Finding the biaxial strain in the (001) plane that gives ZrTiO4 (Cmmm) a set effective hole mass

At which biaxial strain in the (001) plane does the effective hole mass of ZrTiO4 (Cmmm) come to 1.85 mₑ, within 0.01 mₑ? We find out with LDA in SIESTA. We take the structures as relaxed with PBEsol. We can run the calculation only at -0.5, 0, +0.5 and +1 %.

We start at +1 %. The result is 2.06 mₑ. The first run used a setting at one end of the range and gave a value that is too high. Only settings on one side remain. The next run therefore uses 0 %, which gives 1.88 mₑ. The value moves toward the target but stops short. We push on to -0.5 %. This gives 1.81 mₑ. No setting meets the target of 1.85 mₑ. The settings -0.5 % and 0 % are neighbours, and the target lies between their results. Neither result falls within the tolerance. The closest is 0 %, with 1.88 mₑ. A straight line between the two results reaches 1.85 mₑ at about -0.21 %.